## Searching crystals that contain bismuth for a given effective hole mass

I look for an effective hole mass of 1.58 mₑ, within 0.04 mₑ, among 9 crystals that contain bismuth. The calculations are done with SCAN in VASP, one crystal at a time. Before these calculations, the structures had been relaxed with another method, namely PBEsol.

From earlier calculations I already know the minimum direct gap of each candidate:

| candidate | structure | minimum direct gap (eV) |
|---|---|---|
| VPb2BiO6 | Amm2 | 1.42 |
| NaTiSnBiO6 | R3 | 2.80 |
| KTiBiO4 | P4/nmm | 2.81 |
| GaInBi2O6 | P-6m2 | 2.18 |
| LiSn2BiO6 | R3 | 3.21 |
| AlBiO3 | R3c | 3.29 |
| BiS2 | C2/m | 1.47 |
| ScBiH6 | Fm-3m | 2.17 |
| AlFe2BiO6 | R3 | 1.38 |

Earlier results tell me that, for crystals that contain bismuth, the effective hole mass mostly follows the minimum direct gap. This guides which candidate I try next.

I start with VPb2BiO6, whose effective hole mass comes out at 0.79 mₑ. The result is too low. The next candidate should have a larger minimum direct gap, so I take NaTiSnBiO6, with 2.80 eV, and obtain 1.54 mₑ. This is close enough to the target of 1.58 mₑ, so I stop here with this crystal after two runs.